Calculations with SevenNet-l3i5 in SevenNet, one candidate at a time, are used to find which of 15 crystals that contain rubidium has a formation energy of −1.47 eV/atom, allowing 0.10 eV/atom.

Earlier calculations already provide the volume per atom of each candidate, listed in the table below.

```
candidate,volume per atom (Å³)
RbLaIrO4 (I4mm),14.7
RbAgSe (half-Heusler),31.8
RbLaRu2O6 (P4/mmm),12.9
RbMnCuN2 (P-4m2),16.4
RbZnCO3F (P-6m2),14.0
RbBrF6 (R-3),16.8
Rb2Cd8As3P3 (P2/m),27.5
Rb2WCl6 (Fm-3m),30.2
RbPbI3 (cubic perovskite),51.4
Rb2ZnPtCl6 (P-3m1),26.9
RbNaGeF6 (P3m1),17.0
RbPbBr3 (cubic perovskite),42.9
RbKMg2F6 (P4/mmm),13.7
RbKIn2B2P4H2O18 (P1),12.8
RbKMg2F6 (Fm-3m),13.7
```

Earlier results for crystals that contain rubidium offer a useful guide: among them, a larger volume per atom mostly goes with a higher formation energy. That pattern shapes the choice of which candidate to try.

To start with, RbBrF6 is calculated and gives −1.60 eV/atom. Being too low, the result points towards a larger volume per atom, so RbNaGeF6 is tried next. Its volume per atom is 17.0 Å³, and it yields −2.74 eV/atom. Against expectation, RbNaGeF6 takes the value away from the target. The volume per atom alone cannot decide the matter, and the search goes on. Since the value is below the target, the search moves to a crystal with a larger volume per atom, namely Rb2WCl6 (30.2 Å³), which gives −1.43 eV/atom. This is within the tolerance of the target value, so this crystal is the answer.